The question here is which of 11 crystals of space group Fm-3m has a shear modulus of 104.65 GPa, within 4.00 GPa. The shear modulus is calculated with PET-MAD-S 1.6 in UPET 0.3.1, for one candidate at a time.

The table below gives the volume per atom of every candidate, taken from earlier calculations.

```
candidate,volume per atom (Å³)
Rh7Sn,14.3
Li6CdCl8,18.5
Rb2WCl6,27.0
Nb3W,17.6
Cs2SBrF6,21.9
Ba2VGaO6,12.3
Au7Sn,18.4
AlPt7,15.1
SrGeF6,18.7
Li3Mg,20.9
Cs2PtCl6,30.7
```

Earlier results for crystals of space group Fm-3m show that those with a larger volume per atom mostly have a lower shear modulus. This guides the choice among the candidates. A first calculation, for AlPt7, gives 65.43 GPa. As the last result is too low, we move to Ba2VGaO6, whose volume per atom is smaller at 12.3 Å³, and obtain 104.58 GPa. The value lies within the tolerance, so this is the crystal the search was meant to find.